# Selecting among crystals of space group P4mm that contain ruthenium by elastic constant C13

We seek, among 13 crystals of space group P4mm that contain ruthenium, a crystal whose elastic constant C13 equals 158.70 GPa to within 3.00 GPa, calculating the elastic constant C13 of each candidate in turn with VASP 6.6.1 using PBEsol.

Earlier calculations provide the formation energy for every candidate, as summarised below.

| candidate | formation energy (eV/atom) |
|---|---|
| TiAlRhRu | -0.904 |
| NbAlNiRu | -0.416 |
| NbPtIrRu | -0.217 |
| Al3NiRhRu | -0.828 |
| TiAlNiRu | -0.668 |
| IrRuSiGe | -0.364 |
| Al3CoNiRu | -0.655 |
| TaAl3Ru2 | -0.535 |
| TiAlIrRu | -0.901 |
| TiTaAlRu | -0.320 |
| NbAlCoRu | -0.430 |
| CuPtIrRu | -0.038 |
| TiTaCuRu | -0.246 |

For crystals of space group P4mm that contain ruthenium, earlier results show that the formation energy and the elastic constant C13 mostly rise together, with a higher formation energy usually coinciding with a higher elastic constant C13, and the search made use of this.

The first calculation, for NbPtIrRu, returns 201.77 GPa. Because the last value is too high, Al3CoNiRu is chosen next for its lower formation energy of -0.655 eV/atom, yielding 127.32 GPa. A straight line through the last two points indicates a formation energy of about -0.470 eV/atom, and NbAlCoRu, whose formation energy of -0.430 eV/atom is the nearest among the rest, returns 160.02 GPa. This crystal is therefore the one that was sought, and the search ended there.